The question was which of 13 crystals that contain sulfur had a density of states near the Fermi level of 0.313 states/eV per atom, within 0.020 states/eV per atom. We calculated the density of states near the Fermi level one candidate at a time, with PBE in CP2K. Earlier calculations gave the mean nearest-neighbour distance of each candidate. The table lists them.

\begin{tabular}{lrr}
\hline
candidate & structure & mean nearest-neighbour distance (Å) \\
\hline
LaTi2S4I & P4/mmm & 2.5032 \\
Ti2FeSe2S2 & C2/m & 2.3990 \\
HgPb2TeS2 & I4mm & 2.8269 \\
LuS & rock salt & 2.6884 \\
Ni3SnPbS2 & R-3m & 2.3751 \\
NaTiS2 & R-3m & 2.5704 \\
Cd2TeS & R-3m & 2.8631 \\
Re3S3N2 & P-62m & 2.2499 \\
NiS & NiAs type & 2.3792 \\
InGeSbS4 & I-4m2 & 2.6707 \\
FeS & NiAs type & 2.3142 \\
NiCuSe2S2 & P2/m & 2.3080 \\
Hg2PbSe2S & P-3m1 & 2.9033 \\
\hline
\end{tabular}

Earlier results for crystals that contain sulfur showed a pattern. Those with a larger mean nearest-neighbour distance mostly had a lower density of states near the Fermi level. This guided the choice.

NiS was calculated first. The density of states near the Fermi level was 0.670 states/eV per atom. Too high. The next candidate needed a larger mean nearest-neighbour distance. LuS had 2.6884 Å and gave 0.423 states/eV per atom. Fitting a straight line to the last two results gave a mean nearest-neighbour distance of about 2.8261 Å. The next run was on HgPb2TeS2, with 2.8269 Å. The value was 0.308 states/eV per atom. This was the one. It met the target of 0.313 states/eV per atom, and the search ended after three runs.